### BAs (zinc blende): the share of B replaced by Al that gives a chosen density

Calculations with PBEsol in GPAW 26.7.0 are used to find the share of B replaced by Al that brings the density of BAs (zinc blende) to 5.2 g/cm³, within 0.1 g/cm³. Calculations can be done at 0, 25, 50, 75 and 100 % and at no other setting.

The first value, obtained at 75 %, is 4.0 g/cm³. With the value too low and the direction unknown after one run, the next run is at 50 %. It yields 4.3 g/cm³. The last step went the right way but not far enough, so the next run is at 25 %, further on. It gives 4.7 g/cm³. Moving in the same direction, since the last step did not go far enough, the next run at 0 % yields 5.2 g/cm³. With this value the target of 5.2 g/cm³ is met, and no further run is needed.

All runs described in this section are collected in the following table in the order they were carried out.

```
share replaced (%),density (g/cm³)
75,4.0
50,4.3
25,4.7
0,5.2
```